The aim was to find the biaxial strain in the (001) plane for which MgGeO3 (Pnma) has a mean nearest-neighbour distance of 1.9286 Å, to a tolerance of 0.0009 Å. Calculations were carried out with PBEsol in VASP 6.6.1. Runs are available at -0.5, 0, +0.5 and +1 % and at no other settings.

The first calculation, at +0.5 %, gave 1.9306 Å.

It is known that stretching a crystal usually moves its atoms apart. With the current value too high, the search moved to 0 %, where the result was 1.9260 Å. No setting met the tolerance. The target of 1.9286 Å lies between the results for 0 % and +0.5 %, which are neighbouring settings, but neither result is close enough. The nearer of the two is +0.5 %, with 1.9306 Å, and linear interpolation between them places the target at about +0.28 %.